We look for the share of Sn replaced by Zr that gives SnO2 (C2/m) a volume per atom of 14.163 Å³, within 0.030 Å³. Each run is a PBEsol calculation in VASP. Runs were possible at a fixed set of settings only. These were 0, 25, 50, 75 and 100 %.

A first calculation at 100 % gives 14.717 Å³. With 50 %, the value is 14.508 Å³. This setting comes next because the first run, at one end of the range, gave a value that was too high. Only one side was left to try. The value moved toward the target but stopped short. The next run, at 0 %, gives 14.156 Å³. That is within the tolerance, and the search ends. Between the runs, interpolation places the exact target of 14.163 Å³ at around 1.0 %.